### Candidates among crystals of space group Cm that contain sulfur for a chosen formation energy

Among 12 crystals of space group Cm that contain sulfur, one with a formation energy of −1.1952 eV/atom (tolerance 0.0500 eV/atom) is sought. The formation energy is calculated candidate by candidate using rVV10 in the unnamed code. Known values of mean atomic mass for the candidates are as follows.

| candidate | mean atomic mass (u) |
|---|---|
| Sn3Pb3Te3SeS2 | 125 |
| Ge4Sn2Pb2SeS7 | 78 |
| Mo4Te3S5 | 77 |
| Sc2TeSeS | 66 |
| Ga2SeS | 63 |
| WMoTe2S2 | 100 |
| ZrSeS | 67 |
| TiTeS | 69 |
| Si2TeS3 | 47 |
| PdWSe2S2 | 85 |
| Ti3TeS5 | 48 |
| PtGe4Te4S | 103 |

Candidates are picked using a trend seen in earlier results for crystals of space group Cm that contain sulfur, where a higher mean atomic mass mostly goes with a higher formation energy.

The first calculation, for Mo4Te3S5, gives a formation energy of −0.6546 eV/atom.

The value is above the target. The next candidate has a lower mean atomic mass: Ti3TeS5, at 48 u, which gives −1.1749 eV/atom.

This is the crystal that matches −1.1952 eV/atom, so the search finishes here.